This page records a search among 9 crystals that contain silicon for a formation energy of −0.65 eV/atom (tolerance 0.06 eV/atom). Each candidate was calculated individually with MACE-MPA-0 as implemented in MACE. The mean nearest-neighbour distance of each candidate is known from earlier calculations and is listed in the table below.

```
candidate,structure,mean nearest-neighbour distance (Å)
TaWSi4,C2/m,2.635
RuSi,P2_13,2.407
NbPtSiP,P4/nmm,2.613
SiGeSn2O8,Imm2,1.875
CuSiH2O4,Pm,1.369
CeCu2Si2,I4/mmm,2.542
LuYSi2O7,C2/m,1.750
CaSiGe,R3m,2.672
HfTaSi2,Pmmn,2.629
```

Within crystals that contain silicon, the mean nearest-neighbour distance and the formation energy have mostly risen together in earlier results, those with a larger mean nearest-neighbour distance having a higher formation energy. The next candidate is chosen accordingly.

For SiGeSn2O8, the first candidate, the calculated formation energy is −1.97 eV/atom. The next candidate is CeCu2Si2, selected for its larger mean nearest-neighbour distance of 2.542 Å, since the previous value was too low. Its result is −0.57 eV/atom. Linear estimate from the last two results: a mean nearest-neighbour distance of about 2.504 Å. The closest remaining candidate is RuSi, at 2.407 Å. It gives −0.65 eV/atom. This is the crystal that was looked for, and the search concludes after three runs.